This search varies the share of Si replaced by Ge for Pt2Si (I4/mmm). The target is a volume per atom of 16.8 Å³, give or take 0.1 Å³. The calculations use PBE in the unnamed code. We can run at 0, 25, 50, 75 and 100 %. No other settings are possible.

At 0 %, the first run yields 15.8 Å³. The first run sat at the edge of the available settings. Its value came out too low. All remaining candidates lie on one side, and 25 % is next. It yields 16.1 Å³.

A straight line through the last two runs reaches the target at about 83 %. The nearest available setting is 75 %. It gives 16.8 Å³. This is within the tolerance of the target, 16.8 Å³. The search ends here, after three runs.